Adjusting share of Ni replaced by Pd to reach a chosen mean nearest-neighbour distance in NiGe (Pnma)

Aim of this series: the share of Ni replaced by Pd giving NiGe (Pnma) a mean nearest-neighbour distance of 2.395 Å within 0.008 Å, found from runs with MACE-MPA-0 in MACE 0.3.16. Settings available for the runs: 0, 25, 50, 75 and 100 %. Nothing in between could be run.

The series began at 0 %, with a result of 2.355 Å. The first run had used a setting at one end of the range, and its result was too low. Only settings on one side were left, so 50 % came next. It gave 2.442 Å. A straight line through the last two runs reached the target at about 23 %. The nearest available setting was 25 %, which gave 2.399 Å. This result was close enough to the target of 2.395 Å, within the tolerance, and the search was finished.